Among 11 crystals of space group P6_3/mmc, we look for a maximum zone-centre phonon frequency without LO shift of 383 cm⁻¹. A deviation of up to 20 cm⁻¹ is accepted. Candidates are calculated one by one with HSE06, using the unnamed plane-wave code.

The table lists the bulk modulus for each candidate. These values come from earlier calculations.

| candidate | bulk modulus (GPa) |
|---|---|
| Ta2Al3Ni | 181.2 |
| LaZnSi | 79.7 |
| ZnWN2 | 297.4 |
| Nb2Al3Pt | 181.6 |
| Ta2Al3Pt | 192.6 |
| Al3Rh | 149.7 |
| LuTaN2 | 278.8 |
| Ta2Al3Ir | 202.8 |
| CdWN2 | 245.7 |
| Al3Co | 142.8 |
| MgWN2 | 287.8 |

Earlier results for crystals of space group P6_3/mmc give a useful rule. A higher bulk modulus mostly comes with a higher maximum zone-centre phonon frequency without LO shift. So the bulk modulus guides the choice.

1. We start with LaZnSi. The result is 327 cm⁻¹.
2. This is too low. So the next crystal should have a higher bulk modulus. We take Al3Rh, with bulk modulus 149.7 GPa. It gives 397 cm⁻¹.

So the search ends with this crystal, close enough to 383 cm⁻¹.